Searching crystals with the Heusler structure for a given mean nearest-neighbour distance

The question was which of 14 crystals with the Heusler structure has a mean nearest-neighbour distance of 2.4633 Å, within 0.0100 Å. I calculated the mean nearest-neighbour distance one candidate at a time with PBE in VASP 6.6.1.

The table gives the mean atomic mass, known beforehand, for each candidate.

| candidate | mean atomic mass (u) |
|---|---|
| TaAlFe2 | 79.9 |
| VAlFe2 | 47.4 |
| NbMnRu2 | 87.5 |
| FeRu2Pb | 116.3 |
| FeRu2Sn | 94.2 |
| MnRu2Si | 71.3 |
| GaFe2Co | 60.1 |
| AlRu2Mo | 81.3 |
| NbAlFe2 | 57.9 |
| TiAl2Ag | 52.4 |
| RbKAu2 | 129.6 |
| FePt2Ir | 159.6 |
| CoAg2Sb | 99.1 |
| Ga2AuPd | 110.7 |

To choose, I relied on what earlier results show for crystals with the Heusler structure: where the mean atomic mass is higher, the mean nearest-neighbour distance is mostly larger too.

The first candidate was MnRu2Si, and its mean nearest-neighbour distance came out as 2.5564 Å. That is too high, so the next candidate needed a lower mean atomic mass: GaFe2Co, with 60.1 u. It gave 2.4962 Å. A straight line through the last two results puts the target at a mean atomic mass of about 54.0 u. Of the candidates left, TiAl2Ag comes nearest (52.4 u), and it gave 2.7759 Å. Against the rule of thumb, TiAl2Ag took the result further from the target, which shows that the mean atomic mass isn't all that matters. With the result too high, VAlFe2 came next because of its lower mean atomic mass (47.4 u). It gave 2.4687 Å. That puts it within the tolerance, so I stopped the search with this crystal.